**The biaxial strain in the (001) plane at which TaAlO4 (Pbcn) attains a chosen volume per atom**

For TaAlO4 (Pbcn), we searched for the biaxial strain in the (001) plane that brings the volume per atom to 10.037 Å³, allowing a deviation of 0.010 Å³, using PBEsol as implemented in VASP. Runs are available at -1, -0.5, 0, +0.5 and +1 % and at no other settings.

A first run at +1 % returns 10.155 Å³. The value so far is too high. Since stretching a crystal usually gives it more volume, the next run moved to +0.5 %, which gave 10.098 Å³.

Following a straight line through the two most recent runs, we expect the target around -0.04 %. At 0 %, the nearest available setting, we obtain 10.041 Å³. This meets the target of 10.037 Å³ within the tolerance, which concludes the search.